The aim is to find, among 13 crystals that contain tantalum, one with a formation energy of -0.237 eV/atom (tolerance 0.030 eV/atom). Each candidate is calculated in turn with PET-OMat-S in UPET 0.3.1. Below are the mean nearest-neighbour distances of the candidates, as found in earlier calculations.

| candidate | structure | mean nearest-neighbour distance (Å) |
|---|---|---|
| TiTaSi | P3_212 | 2.737 |
| Ta3Al3Ru2 | Pmm2 | 2.674 |
| Ta3Be2 | P4/mbm | 2.379 |
| Ta3NbGe4 | Pmmm | 2.629 |
| ScTi4Ta | F-43m | 2.840 |
| TaNb5As3P3 | Cm | 2.570 |
| Ta3Nb2C5 | Immm | 2.237 |
| Zr2HfTaFe8 | P3m1 | 2.581 |
| Ta6AlNi | Pm-3 | 2.632 |
| TaNb2W3 | P1 | 2.767 |
| TaNb2C3 | P-3m1 | 2.234 |
| Zr2TiTaN4 | P4/mmm | 2.238 |
| TiTa5C6 | P-3m1 | 2.225 |

Following earlier results for crystals that contain tantalum, in which a larger mean nearest-neighbour distance mostly came with a higher formation energy, the choice is made accordingly.

1. We start with Ta6AlNi, which gives -0.117 eV/atom.
2. Too high. Next is TaNb5As3P3, with the smaller mean nearest-neighbour distance of 2.570 Å, giving -0.806 eV/atom.
3. By a straight line through the last two results, the target lies at a mean nearest-neighbour distance of about 2.621 Å. The closest remaining crystal, Ta3NbGe4 (2.629 Å), gives 0.057 eV/atom.
4. The last two results, joined by a straight line, suggest a mean nearest-neighbour distance of roughly 2.609 Å. The remaining candidate nearest to it, Zr2HfTaFe8 at 2.581 Å, yields -0.252 eV/atom.

That is within tolerance. This crystal is the one looked for, and the search ends.